### Screening films that contain yttrium for a given surface energy

One candidate at a time, LDA calculations in the unnamed plane-wave code give the surface energy of 11 films that contain yttrium, until one reaches 0.842 J/m² within 0.070 J/m². For each candidate, the mean nearest-neighbour distance is already known from previous calculations:

| candidate | crystal structure | film | mean nearest-neighbour distance (Å) |
|---|---|---|---|
| Y2ScInN4(11-20) | R-3m | 5.0 Å | 2.1545 |
| YBiTeO2(100) | I4mm | 3.9 Å | 2.2879 |
| NaYAsBr(11-20) | R3m | 16.5 Å | 2.7791 |
| YTaC2(11-20) | R-3m | 6.5 Å | 2.1268 |
| YP(001) | rock salt | 14.0 Å | 2.7487 |
| YSc2In2N5(010) | Imm2 | 4.6 Å | 2.2116 |
| LaYO3(11-20) | P-3m1 | 3.8 Å | 2.1485 |
| La2YScO6(010) | Cm | 5.6 Å | 2.1281 |
| YB6(111) | Pm-3m | 9.3 Å | 1.7774 |
| YIr2Si2(100) | I4/mmm | 12.0 Å | 2.4785 |
| Y4Te4SeS(100) | Imm2 | 4.4 Å | 2.8181 |

The choice of candidate follows a pattern seen earlier for films that contain yttrium. Where the mean nearest-neighbour distance is larger, the surface energy is mostly lower. The first candidate is Y4Te4SeS(100), with a surface energy of 0.669 J/m². The last value is too low. A smaller mean nearest-neighbour distance points to YP(001), at 2.7487 Å, which gives 0.933 J/m². Based on a straight line through the last two values, the target lies at a mean nearest-neighbour distance of approximately 2.7726 Å. The closest candidate not yet calculated is NaYAsBr(11-20), at 2.7791 Å, and its result is 0.797 J/m². NaYAsBr(11-20) meets the target with 0.797 J/m², after three runs.